The task is to identify which of 13 crystals of space group C2 has a minimum direct gap of 1.0 eV, within 0.2 eV. The minimum direct gap is calculated with r2SCAN+D3(BJ) in the unnamed plane-wave code, one candidate at a time. The volume per atom of each candidate is known from earlier calculations and is listed below.

```json
[
  {"candidate": "Sc4Se2SO3", "volume per atom (Å³)": 16.53},
  {"candidate": "ScPSe2S2", "volume per atom (Å³)": 24.28},
  {"candidate": "GaPSe2S2", "volume per atom (Å³)": 23.93},
  {"candidate": "NbI2O", "volume per atom (Å³)": 27.28},
  {"candidate": "BaNaAgSnSe4", "volume per atom (Å³)": 28.51},
  {"candidate": "MgSi2GeO7", "volume per atom (Å³)": 10.17},
  {"candidate": "MgSi2SnO7", "volume per atom (Å³)": 11.16},
  {"candidate": "AsSe2", "volume per atom (Å³)": 26.54},
  {"candidate": "InPSe2S2", "volume per atom (Å³)": 25.96},
  {"candidate": "MgHfSi2O7", "volume per atom (Å³)": 11.33},
  {"candidate": "NbBr2O", "volume per atom (Å³)": 22.96},
  {"candidate": "AlGa2In3As6", "volume per atom (Å³)": 25.15},
  {"candidate": "BiTeS2", "volume per atom (Å³)": 29.96}
]
```

Earlier results for crystals of space group C2 show that those with a larger volume per atom mostly have a smaller minimum direct gap. This guides the choice of candidates.

The search begins with MgSi2GeO7, which gives 5.2 eV.

As the result exceeds the target, the next candidate should have a larger volume per atom. BaNaAgSnSe4, at 28.51 Å³, is chosen and yields 1.6 eV.

This is too high, so a crystal with a larger volume per atom is taken next. The choice is BiTeS2, with a volume per atom of 29.96 Å³, and it gives 0.9 eV.

It is thus the crystal that was sought, and the search ends here.